Goal: among 15 crystals of space group P2/m that contain nitrogen, find one whose density is 5.0 g/cm³ within 0.2 g/cm³. Method: PBEsol calculations in the unnamed plane-wave code, one candidate after another. Below, the candidates are listed together with their mean atomic mass, which is known beforehand.

```
candidate,mean atomic mass (u)
ZrHfMo2N4,65
ZrTiN2,42
NaScZn4N4,39
HfTiMo2N4,59
MgZnC2N4,21
HfNbCN,74
YSc2InN4,44
Sc4Ga3InN8,38
SrCu2N2,49
Zr5HfN6,60
HfNbMo2N4,65
Sc4AlGa2InN8,36
Sc4Al3InN8,30
ZrNbMo2N4,54
TaNb2N3,68
```

Among crystals of space group P2/m that contain nitrogen, a higher mean atomic mass mostly goes with a higher density, as earlier results show. We use this to choose among the candidates.

Candidate 1 is SrCu2N2, with a calculated density of 5.9 g/cm³. The result is above the target. The next choice is a crystal with a lower mean atomic mass: YSc2InN4, at 44 u. It gives 5.9 g/cm³. Too high. Following the rule of thumb, we pick Sc4Ga3InN8, with a lower mean atomic mass of 38 u. The result is 5.9 g/cm³. To lower the result, we choose a lower mean atomic mass. The candidate Sc4AlGa2InN8 (36 u) gives 5.6 g/cm³. This is too high, so the next candidate should have a lower mean atomic mass. We take Sc4Al3InN8, whose mean atomic mass is 30 u. It gives 4.9 g/cm³. The result lies within the tolerance around the target, which makes this crystal the answer to the search.